**Thickness of a film with (010) faces as a handle on the mean nearest-neighbour distance of ZnPbO2 (P2_1/m)**

We look for the thickness of a film with (010) faces at which ZnPbO2 (P2_1/m) has a mean nearest-neighbour distance of 1.984 Å, within 0.002 Å, using PBEsol in the unnamed plane-wave code. The set of possible settings is limited to 5.5, 9.2, 12.9 and 16.5 Å.

Starting at 16.5 Å, we get 1.989 Å. Starting from an extreme setting gave a value that is too high. That leaves settings on one side only, and the next run, with 9.2 Å, gives 1.975 Å.

The target lies between the results at 9.2 Å and 16.5 Å, so we try 12.9 Å, which lies between them. It gives 1.984 Å. The result lies within the tolerance, and the search is done after three runs.